Among 11 crystals of four elements, a crystal with an elastic constant C11 of 242.0 GPa, within 6.0 GPa, was sought. The elastic constant C11 was calculated for one candidate at a time with MACE-MPA-0 in MACE. The candidates and their volumes per atom, as obtained in earlier calculations, are as follows.

| candidate | structure | volume per atom (Å³) |
|---|---|---|
| Al2GaB3P6 | P3m1 | 15.946 |
| LiSn2BiO6 | R3 | 12.969 |
| MnFePdSi | F-43m | 12.671 |
| ZnAlNi6C2 | P4/mmm | 10.632 |
| LaYSc2O6 | P3m1 | 13.255 |
| ScFe2BiO6 | R3 | 12.260 |
| LaBi2ClO4 | P4/mmm | 18.506 |
| BaTaPO2 | P4/mmm | 17.624 |
| NaLaSO | P4/nmm | 19.984 |
| AlB3P2N2 | R3m | 9.869 |
| MgCdSi2P4 | I-4 | 21.552 |

Among crystals of four elements, a larger volume per atom has mostly gone with a lower elastic constant C11 in earlier results, and the selection was made accordingly. The first candidate is Al2GaB3P6, with an elastic constant C11 of 128.4 GPa. This is below the target, so a crystal with a smaller volume per atom was chosen next: ZnAlNi6C2, whose volume per atom is 10.632 Å³. It gives 329.8 GPa. A straight line through the last two points reaches the target at a volume per atom of about 12.949 Å³. Among the candidates not yet calculated, LiSn2BiO6 (12.969 Å³) is closest and yields 192.8 GPa. From a straight line through the previous two results, the target corresponds to a volume per atom of about 12.130 Å³. ScFe2BiO6, at 12.260 Å³, is nearest among those left. Its result is 238.1 GPa. This crystal is the one sought, and the search ends after four runs.